Which of 14 crystals of three elements has a minimum direct gap of 1.45 eV, within 0.30 eV? Candidates are calculated one after another with HSE06, run in VASP 6.6.1. A separate r2SCAN relaxation preceded these calculations.

The candidates, with their known mean atomic mass:

| candidate | structure | mean atomic mass (u) |
|---|---|---|
| V2ZnO6 | C2/m | 29.3 |
| Sr3SiO | Pm-3m | 61.4 |
| TiSiO4 | P2 | 23.3 |
| CuGe2As3 | Cc | 72.3 |
| Ag3AsO4 | R3c | 57.8 |
| TiSnO4 | Cmmm | 38.4 |
| BaBe2P2 | I4/mmm | 43.5 |
| Y2Si2O7 | C2/m | 31.5 |
| Ga2InSb3 | I-4m2 | 103.3 |
| MgSO4 | Cmcm | 20.1 |
| Hf3SnO8 | P-4m2 | 65.2 |
| In4As3P | R3m | 89.4 |
| CaCd2P2 | P-3m1 | 65.4 |
| Rb2Ni3S4 | Fmmm | 52.8 |

The choice was guided by earlier results for crystals of three elements: where the mean atomic mass is higher, the minimum direct gap is mostly smaller.

1. For V2ZnO6, taken first, the minimum direct gap is 3.63 eV.
2. The result is too high, so a crystal with a higher mean atomic mass is taken next: Ag3AsO4, with 57.8 u. It gives 1.61 eV.

With this, a crystal matching the target of 1.45 eV is identified. The search ends here.